The lattice parameter a of Mo (bcc) should come to 3.180 Å (tolerance 0.001 Å). The share of Mo replaced by W is varied, and each setting is calculated with PBE in VASP. The available settings are 0, 25, 50, 75 and 100 %, and no others can be run.

Beginning with 100 %, the value comes out at 3.186 Å.

First run used the outermost setting, and the value was too high. That leaves settings on one side only. Next: 50 %, which gives 3.173 Å.

On a linear estimate the target lies at about 77 %. The closest setting that can be run is 75 %: 3.179 Å.

Close enough to 3.180 Å. Stopped after three runs.